We look for the biaxial strain in the (111) plane that brings the mean nearest-neighbour distance of Cs4SeS4 (P-43m) to 2.8751 Å, to within 0.0004 Å, with PBEsol calculations run in Quantum ESPRESSO. The available settings are 0, +1.5, +3 and +4.5 %, and no others.

A first calculation at 0 % yields 2.8667 Å. The current result is too low. Because stretching a crystal usually moves its atoms apart, the step goes to +1.5 %. It gives 2.8704 Å. A straight line through the last two runs reaches the target near +3.4 %. The nearest available setting is +3 %, which gives 2.8734 Å. A linear estimate based on the last two runs gives about +3.8 %. The closest setting available is +4.5 %, with 2.8748 Å. That meets the target 2.8751 Å within the tolerance. Search complete after four runs.